In this exercise we ask at which pressure the minimum direct gap of Sn2SeS3 (P3m1) reaches 1.60 eV, within 0.01 eV. We answer it with G0W0@PBE calculations in VASP. The atomic positions and cell shapes were taken from a relaxation with PBE+D3(BJ). Only the settings 0, 0.5, 1 and 1.5 GPa are open to us, so we work with these.

We start at 1.5 GPa. The result is 1.53 eV.

We began at one end of the range and got a value below the target. The search can only continue in one direction now. Trying 0.5 GPa gives 1.60 eV. The result falls within the tolerance, so the search is finished after two runs.